Screening of crystals of three elements for a given maximum zone-centre phonon frequency without LO shift

From a set of 14 crystals of three elements, a crystal with a maximum zone-centre phonon frequency without LO shift of 799.92 cm⁻¹, within 20.00 cm⁻¹, is to be found. For this, MACE-MPA-0+D3(BJ) calculations in MACE are carried out on one candidate after another.

The bulk modulus of each candidate is known from earlier calculations and is listed below.

| candidate | structure | bulk modulus (GPa) |
|---|---|---|
| Al2SbAs | R3m | 70.0 |
| Zr3HfO8 | Cm | 156.9 |
| NaBiO3 | R3c | 99.5 |
| Al2CS | P3m1 | 109.4 |
| Ga8Se7S | Cm | 36.4 |
| NaTlSe2 | R-3m | 39.2 |
| MgSnS2 | I4mm | 59.4 |
| LiCu7O4 | P2/m | 116.4 |
| SiGe5N8 | I-4 | 195.9 |
| Sb2Te2S | R3m | 47.2 |
| GaSiO3 | P-31m | 145.5 |
| In8As5P3 | P2 | 63.9 |
| Y4S5O | Cm | 75.2 |
| Ga3In2As5 | Cm | 62.2 |

Earlier results show a trend for crystals of three elements: those with a higher bulk modulus mostly have a higher maximum zone-centre phonon frequency without LO shift. Candidates are chosen with this in mind. The first candidate is Ga3In2As5, with a calculated maximum zone-centre phonon frequency without LO shift of 252.51 cm⁻¹. The result lies below the target. Moving to a higher bulk modulus, the next candidate is Zr3HfO8 (156.9 GPa), which gives 789.91 cm⁻¹. This crystal is therefore the one sought, and the search ends here.